The question was at which biaxial strain in the (0001) plane the volume per atom of AlAgO2 (P6_3/mmc) came to 11.05 Å³, within 0.01 Å³. This was answered by PBEsol calculations in VASP. Only the settings 0, +0.5, +1 and +1.5 % were available for runs.

Started at 0 %. Result: 10.95 Å³. So far the result was too low. It is known that stretching a crystal usually gives it more volume. On that basis +1 % was chosen next. It gave 11.14 Å³. Fitting a straight line to the last two runs gave about +0.53 %. The closest setting on hand, +0.5 %, was run next and gave 11.05 Å³. The search ended here, since the result was inside the tolerance. Total: three runs.

The full list of runs, in order of execution, is given below.

| strain (%) | volume per atom (Å³) |
|---|---|
| 0 | 10.95 |
| 1 | 11.14 |
| 0.5 | 11.05 |